### Determination of the pressure at which ScGaIn2O6 (P-6m2) attains a specified change in volume per atom

For ScGaIn2O6 (P-6m2), the pressure is to be found at which the change in volume per atom equals -2.4 % within 0.2 %. Runs are made with PET-OMat-S in UPET. No settings other than 2, 4, 6 and 8 GPa are available for runs.

At 2 GPa, a value of -1.2 % is obtained.

At the outermost setting used in the first run, the value came out too high, which leaves only the settings on one side. Of these, 4 GPa is taken next and gives -2.4 %.

With this result inside the tolerance, the search is complete after two runs.